### Density of WO3 (Pbcn) as a function of biaxial strain in the (001) plane

At which biaxial strain in the (001) plane does WO3 (Pbcn) reach a density of 6.79 g/cm³, to within 0.02 g/cm³? This is settled by SevenNet-0 calculations run in SevenNet. Runs can be done at -3, -2, -1 and 0 % only.

First run at 0 %: 6.68 g/cm³. Because stretching a crystal usually lowers its density, a value that is too low means stepping toward −2 %. Result: 6.89 g/cm³. From the last two runs, a linear estimate gives roughly −1.0 %. The closest setting that can be run is −1 %, and it yields 6.79 g/cm³. Close enough to 6.79 g/cm³. Done after three runs.